For Al2In4Sb3P3 (Cm), the strain along [100] under uniaxial stress is sought that yields a volume per atom of 29.36 Å³, with a tolerance of 0.02 Å³. Answers are obtained from PET-OMat-S calculations carried out with UPET. In the present work, only the settings 0, +1.2, +2.4 and +3.6 % were accessible to calculation.

At 0 %, the first result is 28.92 Å³. The current value is too low. As stretching a crystal usually gives it more volume, the appropriate next setting is +1.2 %, for which the calculation returned 29.07 Å³. A straight line through the last two runs reaches the target at approximately +3.5 %. The nearest available setting, +3.6 %, gives 29.37 Å³. The value thus meets the target of 29.36 Å³ within the stated tolerance, and the search ends here after three runs.

A summary of all runs, arranged in the order in which they were made, is provided below.

| strain (%) | volume per atom (Å³) |
|---|---|
| 0 | 28.92 |
| 1.2 | 29.07 |
| 3.6 | 29.37 |